Screening of crystals of space group R3m for a target minimum direct gap

To identify a crystal with a minimum direct gap of 0.57 eV (tolerance 0.10 eV) among 12 crystals of space group R3m, r2SCAN calculations were run in VASP for one candidate at a time. The table below gives the mean nearest-neighbour distance for each candidate, as obtained in previous calculations.

```
candidate  mean nearest-neighbour distance (Å)
MgS                                     2.4465
ZnBeTeS                                 2.3441
NaAsBrN                                 2.4263
ScAlN2                                  1.9476
ZnPbS2                                  2.4588
ZnPbTeS                                 2.6493
AlGaAsP                                 2.3892
ScGaN2                                  1.9938
ZnHg2PbS4                               2.5197
Al2GaInP4                               2.3827
GeSnTeSe                                2.8289
ScBN2                                   1.7034
```

Candidates were selected using the trend found earlier for crystals of space group R3m: a larger mean nearest-neighbour distance mostly came with a smaller minimum direct gap.

The initial candidate, ScGaN2, gave a minimum direct gap of 2.63 eV. The result was too high, so a crystal with a larger mean nearest-neighbour distance was chosen next: ZnPbTeS, with a mean nearest-neighbour distance of 2.6493 Å. It gave 1.59 eV. Since the value exceeded the target, the next candidate had a larger mean nearest-neighbour distance. This was GeSnTeSe (2.8289 Å), which gave 0.57 eV. With this result, the crystal that was looked for had been found.